We sought the biaxial strain in the (010) plane at which the mean nearest-neighbour distance of MgPb2Se2S (Immm) reaches 2.839 Å to within 0.004 Å, using PBEsol calculations in GPAW. Runs are available at 0, +1, +2 and +3 % and at no other settings.

The first calculation, at 0 %, gave 2.790 Å. The current result was too low, and given that stretching a crystal usually moves its atoms apart, the appropriate next setting was +1 %. This run returned 2.815 Å. The last two results, joined by a straight line, point to about +2.0 %. A calculation at the nearest available setting, +2 %, gave 2.839 Å. With this value inside the tolerance, the search was concluded.